Finding the strain along [100] under uniaxial stress at which IrWO4 (I4_1md) has the wanted transverse strain

At which strain along [100] under uniaxial stress does IrWO4 (I4_1md) reach a transverse strain of -0.17 %, within 0.04 %? We settle this with PBEsol calculations done in VASP 6.6.1. The calculations can be done at -1.6, -0.8, +0.8 and +1.6 % and at no other settings.

At -0.8 %, the starting point, the result is 0.17 %. Our current value was too high. Physics helps here: a crystal that is stretched in one direction usually shrinks across it. That fixes the side of the next setting, +1.6 %, and the run there gave -0.41 %.

A linear estimate from the two most recent runs gives about +0.61 %. The nearest available setting is +0.8 %, which yields -0.19 %. That result falls inside the tolerance, and the search ends after three runs.

For reference, all of these runs are collected in the following table in the order they were carried out.

| strain (%) | transverse strain (%) |
|---|---|
| -0.8 | 0.17 |
| 1.6 | -0.41 |
| 0.8 | -0.19 |